A heat capacity at 300 K target and a screen of crystals of space group P2_13

Which of these 10 crystals of space group P2_13 has a heat capacity at 300 K of 24.44 J/(K·mol of atoms), give or take 0.10 J/(K·mol of atoms)? One candidate at a time, PET-OMAD-S calculations in UPET answer that.

For each candidate, the mean nearest-neighbour distance is available from earlier calculations:

| candidate | mean nearest-neighbour distance (Å) |
|---|---|
| NiBiSe | 2.5082 |
| TiSO | 2.1118 |
| ZrSO | 2.2401 |
| PdAsS | 2.3564 |
| RuSi | 2.3759 |
| IrAsSe | 2.4563 |
| NiSbS | 2.3991 |
| IrSbS | 2.4591 |
| HfSO | 2.2269 |
| CoAsS | 2.2655 |

The choice is guided by a trend seen in earlier results for crystals of space group P2_13: a larger mean nearest-neighbour distance mostly goes with a higher heat capacity at 300 K.

I began with TiSO and got a heat capacity at 300 K of 20.56 J/(K·mol of atoms). The value falls short, so the choice falls on IrSbS, which has a larger mean nearest-neighbour distance of 2.4591 Å. It gives 22.83 J/(K·mol of atoms). With the last result too low, NiBiSe follows (mean nearest-neighbour distance 2.5082 Å, which is larger), and it gives 24.41 J/(K·mol of atoms). This crystal matches 24.44 J/(K·mol of atoms) within tolerance, which ends the search.